## Finding the biaxial strain in the (001) plane at which TaNbP2 (Pc) reaches a target volume per atom

The task is set for TaNbP2 (Pc). At which biaxial strain in the (001) plane does its volume per atom come to 15.677 Å³, within 0.030 Å³? Calculations with PBEsol in GPAW are used to answer this. The runs are limited to -1.5, -0.75, 0, +0.75 and +1.5 %.

A first run at 0 % gives 15.524 Å³.

+1.5 % is chosen next. The reason is that the current value is too low and stretching a crystal usually gives it more volume. The run at +1.5 % gives 15.798 Å³.

The last two runs are joined by a straight line. It meets the target at about +0.84 %. At +0.75 %, the nearest setting, 15.659 Å³ is found.

This lies within the tolerance of the target. The search is finished after three runs.